### Screening crystals that contain zirconium for a given density of states near the Fermi level

Which of 11 crystals that contain zirconium has a density of states near the Fermi level of 0.541 states/eV per atom, within 0.030 states/eV per atom? We calculate the density of states near the Fermi level one candidate at a time with r2SCAN in the unnamed code.

Earlier calculations give the volume per atom of each candidate:

| candidate | structure | volume per atom (Å³) |
|---|---|---|
| ZrZn2AuPd4 | R-3m | 15.8 |
| ZrTaNb2N4 | P3m1 | 10.9 |
| ZrCl2 | fluorite | 21.1 |
| ZrNi2Sb | P6_3/mmc | 15.8 |
| Zr4CN3 | Cmmm | 12.3 |
| ZrC2 | P6/mmm | 9.8 |
| ZrNb2CN2 | Imm2 | 11.4 |
| ZrNbC2 | R-3m | 12.1 |
| ZrCoF6 | Fm-3m | 16.3 |
| Zr2MoC | P6_3/mmc | 16.4 |
| ZrNbSi2 | R-3m | 18.2 |

For crystals that contain zirconium, earlier results link a larger volume per atom to a higher density of states near the Fermi level in most cases. Candidates are picked with this in mind.

Starting with Zr2MoC, we obtain 0.985 states/eV per atom.

Too high. The next choice is ZrNbC2, whose volume per atom of 12.1 Å³ is smaller, and its result is 0.308 states/eV per atom.

Linear estimate from the last two results: a volume per atom of about 13.6 Å³. The nearest remaining candidate, Zr4CN3 at 12.3 Å³, gives 0.291 states/eV per atom.

The result for Zr4CN3 moved away from the target, against the rule of thumb, so the volume per atom is not all that counts. The search continues. To raise the value, the next candidate has a larger volume per atom. This is ZrZn2AuPd4 at 15.8 Å³, giving 0.515 states/eV per atom.

With this, the crystal that was looked for is found.